Exercise: which of 10 elemental crystals has a longitudinal speed of sound of 7.597 km/s, within 0.200 km/s? The longitudinal speed of sound is calculated one candidate at a time with PET-OMat-S in UPET 0.3.1.

Values of mean nearest-neighbour distance for the candidates, known from earlier calculations, are given in the table.

| candidate | structure | mean nearest-neighbour distance (Å) |
|---|---|---|
| Au | hcp | 2.9159 |
| Mg | R-3m | 3.1698 |
| V | bcc | 2.5939 |
| Co | Fd-3m | 2.4273 |
| Te | P3_121 | 2.8860 |
| Ca | fcc | 3.9033 |
| C | Ia-3 | 1.4660 |
| Ni | fcc | 2.4784 |
| Si | C2/m | 2.3513 |
| Ir | hcp | 2.7316 |

The choice is guided by a trend seen in earlier results for elemental crystals: a larger mean nearest-neighbour distance mostly comes with a lower longitudinal speed of sound.

The first run concerns Ir and gives 4.765 km/s. The result falls short of the target. We therefore choose Si (C2/m), whose mean nearest-neighbour distance is smaller (2.3513 Å), and obtain 8.216 km/s. A linear estimate based on the last two runs points to a mean nearest-neighbour distance of about 2.4195 Å. Co, at 2.4273 Å, is the nearest remaining choice and gives 5.674 km/s. After three runs, the interval for mean nearest-neighbour distance has narrowed to 2.3513 Å to 2.4273 Å. This follows from the results and from the rule used to choose each candidate. Since no untried candidate lies in the interval, no further run is made. The closest value found was 8.216 km/s, obtained for Si (C2/m).